**Screening crystals of space group P-3m1 for a target maximum zone-centre phonon frequency without LO shift**

Target: a maximum zone-centre phonon frequency without LO shift of 209.4 cm⁻¹, within 20.0 cm⁻¹. Candidates: 11 crystals of space group P-3m1. Method: PET-OMat-S in UPET 0.3.1, one candidate at a time.

The table lists the bulk modulus of each candidate from earlier calculations.

```
candidate    bulk modulus (GPa)
HfTa2C3                   281.1
TaAl5Si2C4                125.8
Al6Co3AgIr2               167.2
Mg2CdBi2                   37.8
TlIr2Pb2                   95.5
CoPdSn2                   109.0
Ti2Nb4C3                  178.7
Ti2NbN3                   269.8
MnCrP2                    152.8
Ti5TaSi2C4                192.7
Gd2O3                     137.0
```

The choice follows a trend seen in earlier results for crystals of space group P-3m1. When the bulk modulus is higher, the maximum zone-centre phonon frequency without LO shift is mostly higher too.

First we calculate MnCrP2. The maximum zone-centre phonon frequency without LO shift is 402.6 cm⁻¹.

The result is above the target. Next is TlIr2Pb2, whose bulk modulus is lower, at 95.5 GPa. It gives 124.8 cm⁻¹.

A linear estimate from the last two results gives a bulk modulus of about 112.9 GPa. The closest remaining candidate is CoPdSn2, at 109.0 GPa. The result is 217.9 cm⁻¹.

The search is complete. This is the crystal it was looking for.